Here the target is a linear thermal expansion coefficient at 300 K of 8.4 ×10⁻⁶/K, within 0.5 ×10⁻⁶/K. There are 8 crystals of space group P-3m1 to choose from. We work through them one at a time with PET-OMAD-S in UPET 0.3.1.

Earlier calculations give the Debye temperature of each candidate. They are listed below.

```
candidate  elastic Debye temperature (K)
Hf2TaC3                              519
CdPb2S3                              208
Ga3Pt2                               252
CdPb2Se3                             180
Ga3Ni2                               390
SnPb2SeS2                            209
CdPb2Te3                             154
Al3RhRu2                             514
```

Among crystals of space group P-3m1, a higher Debye temperature mostly goes with a smaller linear thermal expansion coefficient at 300 K. We use this to choose the next candidate.

1. The first candidate is CdPb2S3. Its linear thermal expansion coefficient at 300 K comes out at 19.7 ×10⁻⁶/K.
2. The result is above the target. We move to Al3RhRu2, with a higher Debye temperature of 514 K. Its result is 8.5 ×10⁻⁶/K.

The search ends here. This crystal is the one.